**Adjusting the biaxial strain in the (0001) plane to obtain a given mean nearest-neighbour distance in Zn2Sn3O8 (P6_3mc)**

I looked for the biaxial strain in the (0001) plane at which the mean nearest-neighbour distance of Zn2Sn3O8 (P6_3mc) reaches 2.051 Å, within 0.001 Å, by calculating it with SevenNet-0 in SevenNet. Only -3, -2, -1 and 0 % can be used as settings.

The first run, at 0 %, gives 2.061 Å.

At this point the result was too high. It is known that stretching a crystal usually moves its atoms apart, so the next run used −1 % and gave 2.051 Å. The value is within the tolerance, so the search was complete after two runs.